For HgTe (zinc blende), a density of 7.901 g/cm³ is targeted, with a tolerance of 0.006 g/cm³. The biaxial strain in the (110) plane is varied, and each setting is calculated with PBEsol in the unnamed code. The calculations are available only at the following settings: 0, +0.5, +1 and +1.5 %.

A first calculation is made at +0.5 %. It yields 7.859 g/cm³.

The value obtained so far was too low. It is known that stretching a crystal usually lowers its density. The next run therefore used 0 %, on the side this points to. It gave 7.898 g/cm³. The result meets the target of 7.901 g/cm³ within the tolerance. No further run is needed, and the search ends after two runs.